The aim here is to find the pressure at which TiWO4 (Cmmm) attains a volume per atom of 10.451 Å³, to within 0.020 Å³. The answer comes from calculations with PET-OMAD-S, run in UPET 0.3.1. Within this study, a crystal can be computed at 0, 2, 4, 6 and 8 GPa only.

Starting at 0 GPa gives a value of 10.737 Å³. It is well established that pressure lowers the volume per atom. As the current result was too high, the setting 2 GPa was the sensible next choice, and it returned 10.650 Å³. Drawing a straight line through the last two points places the target near 6.6 GPa. The run is made at 6 GPa, the nearest possible setting, and returns 10.488 Å³. The change was in the right sense but too small, and the search proceeds further, to 8 GPa, where the result is 10.411 Å³. The search ended without a match. The target of 10.451 Å³ falls between the results for the adjacent settings 6 GPa and 8 GPa, but both miss it by more than the tolerance allows. The nearest result came from 6 GPa, with 10.488 Å³. Interpolating linearly between the two suggests the target would be reached at about 7.0 GPa.